Calculations with optB88-vdW, run in CP2K, can tell us at which biaxial strain in the (0001) plane the volume per atom of MoS2 (P6_3/mmc) comes to 17.8 Å³, within a tolerance of 0.1 Å³. Only the following settings can be computed: -1.5, 0, +1.5 and +3 %.

Starting at 0 %, the calculation returns 18.2 Å³. It is known that stretching a crystal usually gives it more volume. Because the result obtained so far is too high, the next run uses -1.5 %, and it yields 17.8 Å³. That result lies within the tolerance, and the search ends here, after two runs.